To locate the biaxial strain in its plane that brings the mean nearest-neighbour distance of Bi2Te3 (single layer) to 3.130 Å (tolerance 0.001 Å), we carried out a series of PBE+D3 calculations with Quantum ESPRESSO. Calculations are available only at the following settings: -1, 0, +1 and +2 %.

The first run, at −1 %, gives 3.102 Å. It is known that stretching a crystal usually moves its atoms apart. As the value so far was too low, the search moved to 0 %, where the result was 3.111 Å. The straight line through the last two points meets the target at roughly +2.1 %. We therefore ran +2 %, the nearest available setting, and obtained 3.130 Å. The result is within the tolerance, so no further runs were required.